This study searches 10 crystals of four elements for an elastic constant C44 of 18 GPa within 3 GPa. Each candidate is evaluated in turn with PET-OMat-S as implemented in UPET 0.3.1. The candidates are listed below together with their mean nearest-neighbour distance, as obtained in earlier calculations.

| candidate | mean nearest-neighbour distance (Å) |
|---|---|
| SrTiBePb2 (P4/nmm) | 2.8605 |
| ZrWMoC2 (R3m) | 2.1665 |
| Hf2Ti2VN5 (I4mm) | 2.1190 |
| YTaBe2Si2 (P-3m1) | 2.3770 |
| AlIn6As3P4 (R3m) | 2.5617 |
| Zn5AlAgSn (R3m) | 2.6649 |
| InNi3AuBi (P3m1) | 2.6627 |
| MnZn3Cd2O6 (P3m1) | 2.0419 |
| GaIn2Sb2P (P3m1) | 2.6498 |
| TiNbInC (P-6m2) | 2.3768 |

For crystals of four elements, earlier data suggest that the elastic constant C44 is mostly lower where the mean nearest-neighbour distance is larger, which is used to direct the search.

We begin with Hf2Ti2VN5, for which the elastic constant C44 is 105 GPa. As this exceeds the target, a crystal with a larger mean nearest-neighbour distance is chosen next: GaIn2Sb2P, with 2.6498 Å, which gives 20 GPa. This crystal therefore meets the criterion of 18 GPa, and the search concludes after two runs.